This search looked for the biaxial strain in the (0001) plane that brought the volume per atom of Si3Ge5 (R3m) to 22.3 Å³, within 0.1 Å³, using LDA calculations in VASP. Only -1.5, 0, +1.5 and +3 % were available as settings for the runs.

The first run, at 0 %, gave 21.2 Å³. At this point the result was too low. It is known that stretching a crystal usually gives it more volume, so the search moved to +1.5 %. This gave 21.7 Å³. A straight line through the last two runs reached the target at about +3.3 %. The nearest available setting was +3 %, which gave 22.3 Å³. This met the target within the tolerance. In all, three runs were made.